To find a crystal among 10 films that contain sulfur whose ionisation energy is 5.96 eV, within 0.08 eV, we run PBEsol calculations in VASP for one candidate at a time. Earlier calculations provide the mean nearest-neighbour distance of each candidate, and we list these values here.

```
candidate       crystal structure   film  mean nearest-neighbour distance (Å)
ZnS(11-20)               wurtzite  7.6 Å                                 2.26
Hg2SeS(010)                    Cm  4.3 Å                                 2.48
Mg3Te2S(11-20)              P-3m1  4.0 Å                                 2.55
Ba2S3(110)                 I4_1md  6.2 Å                                 2.64
HfSO(001)                   P2_13  5.6 Å                                 2.09
GaInS3(10-10)                 R32  3.7 Å                                 2.36
SnPbSeS(11-20)                R3m  4.2 Å                                 2.67
Al2S3(0001)                  R-3c  8.2 Å                                 2.36
CdS(110)              zinc blende  8.3 Å                                 2.47
NaLaS2(110)              I4_1/amd  6.1 Å                                 2.75
```

The choice is guided by a trend seen in earlier results for films that contain sulfur: a larger mean nearest-neighbour distance mostly comes with a lower ionisation energy.

1. The first candidate is ZnS(11-20), and its ionisation energy comes out as 6.20 eV.
2. The value lies above the target, so the next candidate should have a larger mean nearest-neighbour distance. We choose GaInS3(10-10) (2.36 Å) and obtain 6.29 eV.
3. With GaInS3(10-10) the result moved away from the target, so the mean nearest-neighbour distance does not account for everything. Being above the target, this points to a larger mean nearest-neighbour distance, so we try CdS(110) at 2.47 Å. It yields 6.00 eV.

This is the crystal we wanted, and the search ended after three runs.